Which of 9 crystals of space group R3m has a maximum zone-centre phonon frequency without LO shift of 693.76 cm⁻¹, within 7.00 cm⁻¹? The maximum zone-centre phonon frequency without LO shift is calculated for one candidate at a time with rVV10 in the unnamed code.

For each candidate, the bulk modulus is already known from earlier calculations. The values follow.

| candidate | bulk modulus (GPa) |
|---|---|
| WO2 | 111.71 |
| WSe2 | 51.33 |
| ReSeS | 45.51 |
| ScSbTe2Se | 34.92 |
| WS2 | 59.88 |
| In2TeSe | 25.95 |
| WTe2 | 40.51 |
| In2SeS | 29.95 |
| InBiS3 | 39.13 |

Earlier results for crystals of space group R3m show that a higher bulk modulus mostly goes with a higher maximum zone-centre phonon frequency without LO shift. This guides the choice among the candidates.

The first candidate is WSe2. Its maximum zone-centre phonon frequency without LO shift comes out at 287.01 cm⁻¹.

The result is below the target, so a crystal with a higher bulk modulus comes next. This is WO2, with 111.71 GPa. Its result is 693.98 cm⁻¹.

This is the crystal that was sought. The search ends.